### Search over biaxial strain in the (0001) plane for a chosen density of MgTiO3 (R-3)

This search looks for the biaxial strain in the (0001) plane at which the density of MgTiO3 (R-3) equals 3.722 g/cm³ within 0.010 g/cm³. Each run is a rigid-ion Morse calculation in LAMMPS 22 Jul 2025. The available settings are -2, -1, 0, +1 and +2 %. I cannot run the calculation at any other value.

At 0 %, the first calculation yields 3.776 g/cm³. At this point the result was too high. It is known that stretching a crystal usually lowers its density, so the next run used +2 % and gave 3.672 g/cm³.

The straight line through the last two results crosses the target at about +1.0 %. At the nearest setting, +1 %, I get 3.724 g/cm³. This result is close enough to the target of 3.722 g/cm³, and I end the search after three runs.